### Pressure required for a given density of ZrTiTa2Si2 (Amm2)

The question is which pressure brings the density of ZrTiTa2Si2 (Amm2) to 9.2 g/cm³, within 0.1 g/cm³. It is answered by PET-MAD-S 1.6 calculations carried out with UPET. Runs are available at 0, 3, 6, 9 and 12 GPa and at no intermediate or further settings.

The first calculation is done at 9 GPa and gives 9.7 g/cm³. It is known that pressure raises the density. With the current value too high, this points to 3 GPa as the next setting. The run gave 9.4 g/cm³.

A linear estimate from the last two results gives about -1.0 GPa. The closest setting that can be used is 0 GPa, and it gives 9.2 g/cm³. This meets the target within the tolerance. The search stops here, with three runs made in total.